## Selecting among crystals of space group P2_1/c by shear modulus

A shear modulus of 17.70 GPa, to within 3.00 GPa, is sought among 11 crystals of space group P2_1/c. Each candidate in turn is calculated with PET-OMat-S in UPET.

For each candidate, the volume per atom is already known from previous calculations and is tabulated below.

| candidate | volume per atom (Å³) |
|---|---|
| K2SnI6 | 45.11 |
| MgAs2P2 | 22.01 |
| YNbO4 | 13.54 |
| Pd2SiGe | 15.86 |
| ZnCuS4 | 17.17 |
| NiPtAs4 | 17.40 |
| Mn2AsP | 13.10 |
| HfVO4 | 11.49 |
| ZrO2 | 12.04 |
| TaVO4 | 11.58 |
| IrMoO4 | 11.43 |

For crystals of space group P2_1/c, previous results indicate that the volume per atom and the shear modulus tend to move in opposite directions, a larger volume per atom mostly accompanying a lower shear modulus. The next candidate is chosen with this in mind.

First, IrMoO4 is calculated, giving a shear modulus of 85.42 GPa. Too high, so the search moves to a larger volume per atom. NiPtAs4, at 17.40 Å³, yields 61.08 GPa. Since the result exceeds the target, MgAs2P2 is chosen next for its larger volume per atom of 22.01 Å³. Its value is 25.07 GPa. The result is above the target, which points to a crystal with a larger volume per atom. K2SnI6, whose volume per atom is 45.11 Å³, gives 1.87 GPa. The search ends here without a result. By the rule applied and the data gathered, the volume per atom of the wanted crystal ought to lie between 22.01 Å³ and 45.11 Å³. No remaining candidate has a value in this window. The closest approach was 25.07 GPa, for MgAs2P2.